Finding the biaxial strain in the (0001) plane that gives AlAs (wurtzite) a target volume per atom

The question is which biaxial strain in the (0001) plane brings the volume per atom of AlAs (wurtzite) to 23.6 Å³ within 0.1 Å³. I calculate this with r2SCAN in VASP. Runs were possible only at -3, -1.5, 0, +1.5 and +3 %, so the answer is limited to these settings.

The first run, at -1.5 %, gives 22.3 Å³. Because stretching a crystal usually gives it more volume and the current value is too low, the next setting to try is 0 %. It gives 22.9 Å³. A linear estimate gives about +1.8 %. The nearest setting to that is +1.5 %, where the result is 23.4 Å³. I move further in the same direction to +3 %, since the last step was not enough. This gives 24.0 Å³. I could not find a setting within the tolerance. +1.5 % and +3 % are adjacent settings whose results bracket 23.6 Å³, yet both miss it. +1.5 % comes closest, at 23.4 Å³. Interpolating linearly between them puts the target at about +2.0 %.